# Which of the crystals of three elements has the wanted minimum direct gap

Question: which of 15 crystals of three elements has a minimum direct gap of 1.0 eV, within 0.2 eV? We calculate the minimum direct gap with r2SCAN in VASP, one candidate at a time. Earlier calculations give the formation energy for each candidate, as follows.

| candidate | formation energy (eV/atom) |
|---|---|
| Cs3ZnBr5 (I4/mcm) | -1.872 |
| YGaO3 (Pnma) | -3.047 |
| NbGaO4 (C2/m) | -2.614 |
| Si5SnC6 (C2) | -0.132 |
| CaZrO3 (cubic perovskite) | -3.453 |
| Ga3PN2 (R3) | -0.392 |
| LaCO (C2/m) | -2.213 |
| MgCd2O3 (P3m1) | -1.704 |
| KNa2Sb (Heusler) | -0.587 |
| Na2CO3 (P6_3/mmc) | -1.885 |
| KMgSb (P4/nmm) | -0.741 |
| Mg2P2O7 (C2/m) | -2.831 |
| Al2InN3 (P3m1) | -1.036 |
| SrHF (P4/nmm) | -2.446 |
| Y7AlN8 (Cm) | -1.787 |

Earlier results for crystals of three elements show that those with a higher formation energy mostly have a smaller minimum direct gap. That guides the choice here.

The first run, for MgCd2O3, gives 0.7 eV.

Since that is too low, we pick a crystal with a lower formation energy, namely Na2CO3 at -1.885 eV/atom. It gives 4.0 eV.

Since that is too high, we pick a crystal with a higher formation energy, namely Y7AlN8 at -1.787 eV/atom. It gives 1.9 eV.

So this is where the search stops. Going by the results so far and the rule we used to pick candidates, the crystal we want should have a formation energy between -1.787 eV/atom and -1.704 eV/atom. None of the untried candidates falls in that range. The closest we got was MgCd2O3's, at 0.7 eV.